Finding the biaxial strain in the (111) plane that gives FeSi (P2_13) a chosen mean nearest-neighbour distance

For FeSi (P2_13), the task is to find the biaxial strain in the (111) plane at which the mean nearest-neighbour distance equals 2.281 Å to within 0.001 Å. The runs below are PBE calculations done in VASP 6.6.1. Keep in mind that the settings are fixed in advance. Only -1, -0.5, 0, +0.5 and +1 % can be used.

As a starting point, we take 0 %. The result is 2.277 Å. We know that stretching a crystal usually moves its atoms apart. With the current value too low, this points to +1 % as the next setting, which gives 2.286 Å. A straight line through the last two runs reaches the target at about +0.44 %. The nearest available setting is +0.5 %, which gives 2.281 Å. That is close enough to 2.281 Å, and no further runs are needed.

The following table shows each of the runs described above, in chronological order.

```
strain (%)  mean nearest-neighbour distance (Å)
0                                         2.277
1                                         2.286
0.5                                       2.281
```